**Identifying a crystal of suitable band gap among crystals that contain hafnium**

To find a band gap of 2.996 eV within 0.200 eV among 15 crystals that contain hafnium, the candidates are calculated one by one with r2SCAN in GPAW 26.7.0. Structural relaxation preceded these calculations and was performed with PBEsol. The mean atomic mass of each candidate is already known and is listed below.

| candidate | structure | mean atomic mass (u) |
|---|---|---|
| HfTiPb2O6 | I4/m | 73.68 |
| HfWO5 | Pmc2_1 | 63.19 |
| Sr2HfTiO6 | P4/m | 49.76 |
| HfSi2Ge2C | P3m1 | 65.32 |
| HfSi2 | Cmcm | 78.22 |
| Ca2HfPbO6 | I4/m | 56.18 |
| Hf2TaSiC2 | P3m1 | 98.34 |
| Mg4HfSiO8 | F-43m | 30.84 |
| HfO2 | P2_1/c | 70.16 |
| Sr2HfGeO6 | Fm-3m | 52.24 |
| Zr3HfC4 | Pm-3m | 62.53 |
| HfSi2GeO8 | Cmm2 | 36.27 |
| HfVN2 | P-6m2 | 64.36 |
| Hf2Fe4SnC | P4/mmm | 88.89 |
| BaHf2PbO6 | Pmm2 | 79.75 |

Among crystals that contain hafnium, a higher mean atomic mass mostly goes with a smaller value of band gap, according to earlier results. The search makes use of this. Starting with HfSi2GeO8, the band gap is found to be 3.355 eV. To bring the value down, the next candidate is Sr2HfTiO6, with a higher mean atomic mass of 49.76 u. Its result is 2.928 eV. This is the crystal that was looked for, and the search ends.